# Screening crystals that contain cobalt by mean nearest-neighbour distance

To identify, among 14 crystals that contain cobalt, a crystal with a mean nearest-neighbour distance of 2.353 Å to within 0.020 Å, WC calculations in SIESTA 5.4.2 are carried out for one candidate after another. The table below gives the mean atomic mass of each candidate, which is known in advance.

| candidate | structure | mean atomic mass (u) |
|---|---|---|
| CoCu | WC type | 61.24 |
| CoMoSi4 | Cmmm | 44.54 |
| Ba2CoNiO5 | P4/mmm | 52.48 |
| FeCoNiPt | Pmmm | 92.14 |
| HfCoNiSi2 | C2/m | 70.46 |
| FeCoNiPd | P2/m | 69.97 |
| CoNi2 | P-3m1 | 58.77 |
| Al3CoRu2 | P-3m1 | 57.00 |
| FeCo3 | P4/mmm | 58.16 |
| Ba2MnCoO5 | P4/mmm | 52.06 |
| Co2Ni3Si10 | I4/mmm | 38.32 |
| CdCoSb4 | P2_1/c | 109.73 |
| Co3NiSi4 | R3 | 43.48 |
| CoPd5Ge3 | Amm2 | 89.88 |

For crystals that contain cobalt, previous results indicate that the mean nearest-neighbour distance tends to be larger when the mean atomic mass is higher. This tendency informs which candidate is tried.

First in line is Co2Ni3Si10, with a calculated mean nearest-neighbour distance of 2.311 Å. The value lies below the target, and Co3NiSi4, whose mean atomic mass of 43.48 u is higher, is tried next. The result is 2.315 Å. The two most recent results, taken as lying on a straight line, indicate a mean atomic mass of approximately 92.50 u. FeCoNiPt, with 92.14 u, is closest to this and yields 2.550 Å. A linear estimate places the target at a mean atomic mass of about 51.35 u, and the remaining candidate nearest to it is Ba2MnCoO5, whose mean atomic mass is 52.06 u. Its result is 2.093 Å. On a linear estimate from the last two results, the target corresponds to a mean atomic mass of roughly 74.86 u. The closest remaining candidate is HfCoNiSi2, at 70.46 u, which yields 2.358 Å. This crystal therefore meets the requirement, and the search is complete.